**Finding the strain along [111] under uniaxial stress that gives AlAs (zinc blende) its wanted minimum direct gap**

This search asks at which strain along [111] under uniaxial stress AlAs (zinc blende) reaches a minimum direct gap of 1.84 eV, within 0.01 eV. Elk 10.4.9 with PBE supplies the values. The crystal structures come from an earlier relaxation with PBEsol. Only the settings -3, -2, -1 and 0 % are available for a run, and the search stays within them.

We start at 0 % and obtain 1.97 eV.

The search starts at the end of the available range, but the value there is too high. As a result, every remaining candidate lies on one side, and -1 % comes next. It yields 1.94 eV.

The value moves toward the target without reaching it. A run further on, at -2 %, returns 1.89 eV.

A linear estimate from the last two runs puts the target near -3.0 %. We run the nearest available setting, -3 %, and obtain 1.84 eV.

That is close enough to the target of 1.84 eV, and the search ends here.